## Crystals that contain silver: selection by density

Which of 13 crystals that contain silver has a density of 8.34 g/cm³, within 0.20 g/cm³? To answer this, the density is computed with PBE, using ABINIT, for one candidate at a time.

For all candidates, the mean atomic mass is available in advance, as shown below.

```
candidate             mean atomic mass (u)
AgMo (Cmmm)                          101.9
Zn2AgAu (Heusler)                    108.9
LiAg (R-3m)                           57.4
TaAg2SbO6 (R-3)                       61.4
AgMo (R-3m)                          101.9
CuAg2Sn (Heusler)                     99.5
AgCl (rock salt)                      71.7
AgSn3 (P-6m2)                        116.0
Al5AgS8 (F-43m)                       35.7
TiZnAg2 (Heusler)                     82.2
YAgO2 (R-3m)                          57.2
AlAg (P-3m1)                          67.4
NaAgO (half-Heusler)                  49.0
```

Among crystals that contain silver, a higher mean atomic mass has mostly gone with a higher density in earlier results, and the search makes use of this.

The search begins with YAgO2, and the calculation gives 6.48 g/cm³.

Because the last result is too low, the search moves to a crystal with a higher mean atomic mass, namely AgCl (71.7 u). The result is 5.39 g/cm³.

The value for AgCl runs against the expected trend and lies further from the target. Other factors besides the mean atomic mass play a part, and the search continues. Since the result is below the target, a crystal with a higher mean atomic mass is chosen next. This is AgMo (Cmmm), whose mean atomic mass is 101.9 u, and its result is 10.26 g/cm³.

A straight line through the last two results places the target at a mean atomic mass of about 90.0 u. Of the remaining candidates, TiZnAg2 comes nearest, with 82.2 u, and it gives 8.24 g/cm³.

This crystal meets the target of 8.34 g/cm³ within the tolerance, and the search ends after four runs.